Matching a prescribed density within crystals that contain lithium

This section identifies which of 11 crystals that contain lithium has a density of 1.534 g/cm³, within 0.200 g/cm³. The density is calculated for one candidate at a time with LDA in GPAW 26.7.0.

The candidates and their previously known mean atomic mass are as follows.

```
candidate     structure  mean atomic mass (u)
CaLi6Cl8          Fm-3m                 24.35
Li2GaRh           F-43m                 46.63
LiAlSe2            R-3m                 47.97
LiZn          CsCl type                 36.16
LiZnSb     half-Heusler                 64.69
LiMg2Sn              Cm                 43.56
CaLiAs            P-6m2                 40.65
LiB           NiAs type                  8.88
LiZnAuSn          F-43m                 97.00
LiNbS2         P6_3/mmc                 40.99
Li2CuSb           F-43m                 49.80
```

Among crystals that contain lithium, a higher mean atomic mass has in earlier results mostly gone together with a higher density, and the selection follows this relation.

Calculated first, LiZn has a density of 4.539 g/cm³.

A result above the target calls for a crystal with a lower mean atomic mass. The next candidate, LiB (8.88 u), gives 1.431 g/cm³.

This crystal is therefore the one sought, and the search ends.